## A screen of crystals of space group R3m for a given elastic constant C13

We look for an elastic constant C13 of 14.3 GPa, within 1.0 GPa, among 12 crystals of space group R3m. Each candidate is calculated separately. The method is PET-MAD-S 1.6, the program UPET 0.3.1.

The table shows the mean nearest-neighbour distance for each candidate. These values come from earlier calculations.

```
candidate    mean nearest-neighbour distance (Å)
Al3Ga2SbAs4                                 2.47
Al5As2P3                                    2.39
Ga4SbAs2P                                   2.44
TiAlN2                                      1.92
Al4InAs3P2                                  2.44
NaYTeSe                                     2.98
Al4P3N                                      2.19
Sr2HgPt                                     3.00
CaScGaN2                                    2.18
BaHfBiAs                                    2.96
Ge5Pb3                                      2.63
GeSn5C2                                     2.42
```

Earlier results for crystals of space group R3m show a pattern. Those with a larger mean nearest-neighbour distance mostly have a lower elastic constant C13. We use this to choose the next candidate. The first candidate is CaScGaN2. Its elastic constant C13 comes out as 41.6 GPa. This is too high. So we pick a crystal with a larger mean nearest-neighbour distance: Ge5Pb3, with 2.63 Å. It gives 29.3 GPa. This lies above the target. So we move to a larger mean nearest-neighbour distance. BaHfBiAs has 2.96 Å and gives 38.2 GPa. The result for BaHfBiAs moved away from the target, against the rule of thumb. So the mean nearest-neighbour distance is not all that counts. We continue the search. Being above the target, this points to a larger mean nearest-neighbour distance, so we try Sr2HgPt at 3.00 Å. It yields 14.0 GPa. This is the crystal we want. It took four runs to find it.